Finding the biaxial strain in the (0001) plane that gives Ge3N4 (P31c) the wanted minimum direct gap

I want to know at what biaxial strain in the (0001) plane the minimum direct gap of Ge3N4 (P31c) comes to 3.003 eV, within 0.020 eV, and I determine this from r2SCAN calculations run in the unnamed code. My runs are limited to -2.4, -1.6, -0.8 and 0 %.

Starting point: -1.6 %, with a result of 3.157 eV. The result lies above the target. To see which way the value moves, I made a second run at -0.8 %. It comes out at 2.998 eV. That is within tolerance, so I stopped there.